Task: pick out, from 10 crystals of the CsCl type, one with a band gap of 1.67 eV (within 0.20 eV). The band gap comes from PBE+D3(BJ) runs in VASP 6.6.1, one crystal per run.

From earlier calculations we have the volume per atom of all candidates. The table lists them.

| candidate | volume per atom (Å³) |
|---|---|
| PbS | 23.2 |
| RbBr | 34.7 |
| AlFe | 11.4 |
| KI | 38.0 |
| NaH | 12.2 |
| TlI | 36.9 |
| RuSi | 12.3 |
| SnO | 14.9 |
| NaCl | 20.3 |
| CsBr | 40.0 |

We use a rule from earlier results for crystals of the CsCl type. A larger volume per atom usually comes with a larger band gap. This guides the choice. Our first choice is RbBr. The calculation gives 4.13 eV. The result is above the target. We move to NaCl, with a smaller volume per atom of 20.3 Å³. Its result is 4.19 eV. The result for NaCl moved away from the target, against the rule of thumb. So the volume per atom is not all that counts. We carry on. A smaller volume per atom should bring the value down. So we try NaH, at 12.2 Å³. The result is 1.54 eV. This crystal meets the target of 1.67 eV. The search is complete.